### Maximum zone-centre phonon frequency without LO shift of ZrPtSe2S2 (single layer) as a function of biaxial strain in its plane

The task is to find the biaxial strain in its plane at which ZrPtSe2S2 (single layer) has a maximum zone-centre phonon frequency without LO shift of 370.98 cm⁻¹, within 0.50 cm⁻¹. The runs use PBEsol in GPAW. Only the following settings are available: -0.75, 0, +0.75 and +1.5 %.

At 0 %, the first run gives 378.02 cm⁻¹. This is too high. One run does not show the direction. A second run at +0.75 % gives 374.47 cm⁻¹. The last two runs define a straight line. It hits the target near +1.49 %. The run at +1.5 %, the nearest setting, gives 370.75 cm⁻¹. The target was 370.98 cm⁻¹. This result is within the tolerance, so the search ends.